**Screening crystals of three elements by their effective hole mass**

We have 12 crystals of three elements. We want one with an effective hole mass of 0.928 mₑ, give or take 0.040 mₑ. Each candidate is calculated separately with revPBE in SIESTA. Before these calculations, the structures were relaxed. The method used for that step was PBEsol.

For each candidate, the band gap has been calculated before. These values are collected below.

| candidate | band gap (eV) |
|---|---|
| Al3BiO6 (R3) | 2.72 |
| B2CS (R3m) | 0.96 |
| Si5GeN8 (Pm) | 4.10 |
| Si14GeSn (Amm2) | 0.46 |
| CsCaI3 (Pnma) | 3.74 |
| Pt4Se3S5 (Cm) | 0.96 |
| Ge3Sn3N8 (R-3m) | 0.58 |
| Si3Ge3N8 (R-3m) | 2.71 |
| ZnGeN2 (Pna2_1) | 1.99 |
| Mg4CdS5 (R3m) | 2.65 |
| Hf3Si3N8 (R3) | 2.83 |
| Si6GeC7 (R3m) | 1.55 |

Earlier results for crystals of three elements show a trend. Those with a larger band gap mostly have a larger effective hole mass. We use this to guide our choice. We start with Si6GeC7. The calculation gives 0.627 mₑ. The target is higher than this. We move to a crystal with a larger band gap. That is Mg4CdS5, at 2.65 eV. The result is 0.646 mₑ. The result is below what we want. We turn to CsCaI3, which has a larger band gap of 3.74 eV. Its calculation gives 0.922 mₑ. This crystal fits. The search is over.